At which pressure does the Young's modulus of AlNi (CsCl type) come to 234 GPa, within 2 GPa? This was determined from PBEsol calculations in Quantum ESPRESSO. Only a fixed set of settings can be used for the runs, namely 0, 2.5, 5 and 7.5 GPa.

A first calculation was made at 0 GPa, giving 203 GPa.

5 GPa was taken next, giving 224 GPa. This follows because the first run, made at an extreme setting, was too low, so only settings on one side were left.

The linear estimate based on the last two points is about 7.4 GPa. Since 7.5 GPa is the nearest setting that can be used, it was run next and yields 233 GPa.

This falls within the tolerance, so the search is complete after three runs.

Each of the runs discussed above is collected in the table that follows, ordered as they were run.

| pressure (GPa) | Young's modulus (GPa) |
|---|---|
| 0 | 203 |
| 5 | 224 |
| 7.5 | 233 |